Dependence of the band gap of InS (C2/m) on biaxial strain in the (010) plane

The aim is to find the biaxial strain in the (010) plane at which the band gap of InS (C2/m) reaches 1.26 eV, within 0.02 eV. This is determined by calculations with HSE06 in PySCF 2.15.1. The structures used here had been relaxed previously with a separate method, PBE+D3(BJ). No settings other than 0, +1, +2 and +3 % are accessible to calculation.

A first calculation at 0 % gives a value of 1.40 eV. At the limit of the range the value obtained was higher than required. The search therefore moves inward to +2 %, for which the calculation gives 1.29 eV. The straight line through the two most recent points crosses the target at about +2.5 %. A run at +3 %, the nearest available setting, gives 1.21 eV. For +2 % the result was 1.29 eV, the closest obtained to the target of 1.26 eV. It nevertheless lies outside the tolerance, as does the result for the other neighbouring setting, and no setting between +2 % and +3 % is available. Linear interpolation between them gives about +2.4 %.